# Exercise: choosing among crystals that contain indium by band gap

Among 9 crystals that contain indium, we seek a band gap of 1.55 eV, within 0.07 eV. Each trial is one rev-vdW-DF2 calculation in CP2K. Below, formation energy for each candidate, taken from earlier calculations.

```
candidate,structure,formation energy (eV/atom)
AlIn4AsN4,Imm2,-0.192
LiInTe2,P-4m2,-0.591
ScInN2,Cmmm,-0.957
Al5InSb6,P3m1,-0.169
GaIn3N4,Pm,-0.131
In4Se3S,P3m1,-0.532
AlGaInN3,P2_1,-0.741
Al3In2B3N8,Pm,-0.775
NaInF4,R-3m,-2.632
```

Use the trend found earlier for crystals that contain indium: a higher formation energy mostly means a smaller band gap.

The search begins with LiInTe2, giving 0.73 eV. Since the value is too low, Al3In2B3N8 follows, its formation energy being lower at -0.775 eV/atom. It yields 1.81 eV. By a straight line through the last two points, the target needs a formation energy near -0.731 eV/atom. AlGaInN3, with -0.741 eV/atom, is closest among the rest and yields 1.53 eV. The search ends here: this crystal is the one sought, after three runs.